### Progress on a search of crystals of three elements by band gap

Which of the 11 crystals of three elements reaches a band gap of 2.2 eV, within 0.2 eV? We answer this by calculating candidates one at a time with PBE+U in Quantum ESPRESSO. The crystal structures were relaxed beforehand with PBEsol, a different method from the one used for these values. The candidates and their known mean atomic mass are listed in the table.

```
candidate,mean atomic mass (u)
TaVO5 (I4mm),44.6
HfTiO4 (P-4m2),48.4
MgZnO2 (P-4m2),30.4
TiSiO4 (F-43m),23.3
CdTiO3 (Imma),41.7
HfVO4 (P-4m2),48.9
Li2CrO4 (Cmcm),18.6
MgZn2Se3 (I-4m2),65.3
Ti2GeO6 (C2),29.4
MgSb2O6 (C2/m),40.4
CdTiO3 (Pnma),41.7
```

We let earlier results guide the search. For crystals of three elements, those with a higher mean atomic mass have mostly shown a smaller band gap. The first candidate is TiSiO4, and its band gap comes out as 4.2 eV. The result is above the target, which points to a crystal with a higher mean atomic mass. Next is TaVO5 (44.6 u), giving 0.2 eV. A straight line through the last two results puts the target at a mean atomic mass of about 34.0 u. Of the remaining candidates, MgZnO2 (30.4 u) comes nearest, and it gives 2.3 eV. That matches the target of 2.2 eV within the tolerance, and the search ends after three runs.